At which biaxial strain in the (0001) plane does the volume per atom of MoS2 (P6_3/mmc) come to 17.402 Å³, within 0.020 Å³? Calculations with PBE+D3(BJ) in GPAW 26.7.0 give the answer. Keep in mind that runs exist for -0.5, 0, +0.5 and +1 % only.

Starting at 0 %, we obtain 17.258 Å³.

The value so far is too low. Since stretching a crystal usually gives it more volume, the next run moves to +0.5 %, which gives 17.401 Å³.

With this result the target of 17.402 Å³ is met, and the search ends.